For Zr2N (rutile), we look for the strain along [001] under uniaxial stress that brings the density to 6.90 g/cm³, allowing a tolerance of 0.01 g/cm³. Each run is a PET-OMAD-S calculation in UPET. We are restricted here to a fixed set of settings, namely 0, +1.2, +2.4 and +3.6 %.

We begin at 0 %, which gives 6.94 g/cm³.

We know that stretching a crystal usually lowers its density. With the current value too high, this points to +2.4 % as the next setting, and the run there gives 6.86 g/cm³.

A linear estimate from the last two runs points to about +1.2 %. The nearest setting we can use is +1.2 %, and it gives 6.90 g/cm³.

With this, the target of 6.90 g/cm³ is met within the tolerance, and we stop.